At which strain along [001] under uniaxial stress does the band gap of Zr2N2O (P1) come to 1.88 eV, within 0.01 eV? We answer this with PBE runs in Quantum ESPRESSO 7.5. We can run the calculations only at -4.5, -3, -1.5 and 0 %.

The run at -4.5 % gives 1.83 eV. At the extreme setting tried first, the value is too low, so only one direction is open. The next run takes -1.5 % and returns 1.92 eV.

A straight line through the last two runs reaches the target at about -2.8 %. The nearest available setting is -3 %, and it gives 1.88 eV. That lies close enough to 1.88 eV, and the search ends after three runs.